We have 12 point defects in crystals that contain nitrogen. We look for one with a change in volume per atom of 1.0 %, within 0.2 %. Each candidate is calculated separately with PBEsol, using the unnamed code. The table lists the distance to the site's neighbours for each candidate. These values come from earlier calculations.

| candidate | crystal structure | defect | mean distance to neighbours (Å) |
|---|---|---|---|
| TaMoN | P4/nmm | 6.25% As | 2.41 |
| Th2SeN2 | I4/mmm | Br-doped, cell of 25 atoms | 3.70 |
| In2AsN | P3m1 | S-doped, cell of 36 atoms | 2.68 |
| Al2GaInN4 | Cm | Si-doped, cell of 32 atoms | 1.80 |
| TiN | rock salt | Cr-doped, cell of 32 atoms | 2.08 |
| HfTiNbN3 | Imm2 | As-doped, cell of 30 atoms | 2.44 |
| AlN | wurtzite | Ge-doped, +2.4% biaxial strain in the (0001) plane, cell of 72 atoms | 2.03 |
| Zr5HfN6 | C2/m | 16.7% F | 2.44 |
| ZrHf7CN7 | Cm | S-doped, cell of 32 atoms | 2.43 |
| ZrTaNb2N4 | P3m1 | Ti-doped, cell of 32 atoms | 2.18 |
| InN | wurtzite | Sb-doped, cell of 36 atoms | 2.62 |
| ScCu2N2Cl | P-6m2 | Zr-doped, cell of 24 atoms | 2.24 |

Among point defects in crystals that contain nitrogen, a larger distance to the site's neighbours mostly goes with a larger change in volume per atom. This is known from earlier results, and it guides our choice.

We start with Sb-doped InN. The result is 4.9 %. We are too high. A crystal with a smaller distance to the site's neighbours should help. Si-doped Al2GaInN4 has 1.80 Å and gives 0.2 %. A linear estimate from the last two results gives a distance to the site's neighbours of about 1.94 Å. Among the crystals left, Ge-doped AlN is nearest, at 2.03 Å. There we get 0.4 %. The value is below the target. The next candidate should have a larger distance to the site's neighbours. We take Ti-doped ZrTaNb2N4, whose distance to the site's neighbours is 2.18 Å. The result is -0.6 %. For Ti-doped ZrTaNb2N4 the value moved the wrong way. The rule of thumb fails here. The distance to the site's neighbours alone does not decide the result. We continue. We are too low. A crystal with a larger distance to the site's neighbours should help. As-doped HfTiNbN3 has 2.44 Å and gives 4.7 %. The last two results define a straight line. On it, the target falls at a distance to the site's neighbours of about 2.26 Å. Zr-doped ScCu2N2Cl comes closest, with 2.24 Å, and gives 0.9 %. This is the crystal sought. We found it after six runs.